# Which of the crystals of four elements comes closest to the wanted net spin moment per atom

This page tracks a search through 8 crystals of four elements for a net spin moment per atom of 0.130 μB within 0.030 μB, with each candidate calculated separately in SIESTA at the PBE level. The geometries were taken from an earlier relaxation with PBEsol.

From previous calculations we already know the density of states near the Fermi level of each candidate. These values are listed here.

| candidate | structure | DOS within 0.2 eV of the Fermi level (states/eV per atom) |
|---|---|---|
| Li2AlNiO4 | C2/m | 0.2 |
| FeNi2Pd2Pt | C2 | 1.0 |
| Nb2CrCN2 | Immm | 0.5 |
| CaLaCo2O6 | Fm-3m | 0.9 |
| CoRuBi2O6 | P4/mmm | 0.7 |
| FeNiPdPt | Pmmm | 0.8 |
| ZrTi2PbO6 | I-42m | 0.5 |
| AlRuBi2O6 | P4/mmm | 0.4 |

Earlier results for crystals of four elements show that those with a higher density of states near the Fermi level mostly have a larger net spin moment per atom, and this guides which candidate to try next.

1. A first calculation for CaLaCo2O6 gives a net spin moment per atom of 0.392 μB.
2. The target lies below this value. The next crystal should have a lower density of states near the Fermi level, and FeNiPdPt, at 0.8 states/eV per atom, is chosen. Its result is 1.161 μB.
3. For FeNiPdPt the result went away from the target despite its density of states near the Fermi level, a reminder that the rule of thumb is only rough. The search continues. Because the result is too high, we choose Li2AlNiO4 next, whose density of states near the Fermi level of 0.2 states/eV per atom is lower. Its value is 0.125 μB.

That matches the target of 0.130 μB closely enough, and this crystal is the one the search was after.